This section looks for the biaxial strain in the (110) plane at which the volume per atom of InP (zinc blende) comes to 26.04 Å³ (to within 0.03 Å³). The calculations use GFN1-xTB in tblite 0.8.0. Calculations can be run only at the following settings: -2.25, -1.5, -0.75 and 0 %.

We begin at 0 %, which gives 26.66 Å³.

So far the result is too high. Given that stretching a crystal usually gives it more volume, the setting on the side indicated is -1.5 %, and it yields 26.23 Å³.

The last two points, joined by a straight line, reach the target at about -2.16 %. The closest available setting, -2.25 %, gives 26.02 Å³.

That is close enough to the target to count, and the search ends here.